At which strain along [010] under uniaxial stress does the volume per atom of ZnGeAsP (I2_12_12_1) come to 21.858 Å³, within 0.020 Å³? PBE calculations in VASP were used to find out. Runs were restricted to -2, -1, 0, +1 and +2 %.

The starting point was −2 %. The result was 21.785 Å³.
Because stretching a crystal usually gives it more volume, and because the value so far was too low, the search continued with −1 %. This run gave 21.865 Å³.
The result met the target of 21.858 Å³ within the tolerance, so no further runs were made.